We want the share of B replaced by Al at which BN (P-6m2) has a volume per atom of 10.70 Å³, to within 0.20 Å³. The runs use rVV10 in the unnamed code. The available settings are 0, 25, 50, 75 and 100 %. There are no runs at any other setting.

The first run is at 100 % and gives 12.87 Å³.

Too high at an extreme setting means the search can only move one way. The next run uses 75 % and returns 12.49 Å³.

Same direction, one step further: 50 %, with 11.85 Å³.

On a straight line through the last two results, the target sits at about 5 %. At 0 %, the nearest setting, we get 9.09 Å³.

A linear estimate from the last two runs gives about 29 %. The closest available setting is 25 %, and it gives 10.66 Å³.

Inside the tolerance. The search finishes after five runs.